Calculations with PET-OMat-S in UPET 0.3.1 are used to find the share of S replaced by Se at which the lattice parameter a of MoS2 (single layer) equals 3.320 Å to within 0.007 Å. Only the settings 0, 16.7, 50, 83.3 and 100 % were available for the runs.

First, 50 % is tried, giving 3.248 Å. This is too low, and a single run does not show which way to go, so a second run is made at 83.3 %. It gives 3.296 Å.

From a straight line through the last two points, about 100 % should reach the target. Running at the nearest setting, 100 %, gives 3.320 Å. The tolerance is satisfied at this point, which concludes the search.